The question here is at which biaxial strain in the (0001) plane the density of Mg2TiGeO6 (R3) reaches 4.22 g/cm³, within 0.01 g/cm³, and we answer it with MACE-MPA-0 calculations in MACE 0.3.16. Only the settings -0.5, 0, +0.5 and +1 % are available for runs, so the search is limited to these.

Starting from +1 %, the result is 4.19 g/cm³. Our current value is too low. Physics points the way here: stretching a crystal usually lowers its density. Following that, we moved to +0.5 % and obtained 4.22 g/cm³. With that, the result sits within the tolerance of the target, and the search closes after two runs.